For MgFeBr3Cl (single layer), the task is to find the strain along the line at right angles to a shortest lattice vector under uniaxial stress at which the mean nearest-neighbour distance comes to 2.5934 Å, give or take 0.0008 Å. The runs were done with PET-OMat-S in UPET 0.3.1. One thing to be aware of is that the setting cannot be varied freely. Runs are possible at 0, +1, +2 and +4 % and at no other values.

The first run, at +2 %, gives 2.5859 Å. The current result is too low, and stretching a crystal usually moves its atoms apart. Putting those two together, the next setting to try was +4 %. It gave 2.5937 Å. Since this is within the tolerance, the search is finished, with two runs in total. Exactly 2.5934 Å would lie at about +3.92 %, judging by interpolation between the runs.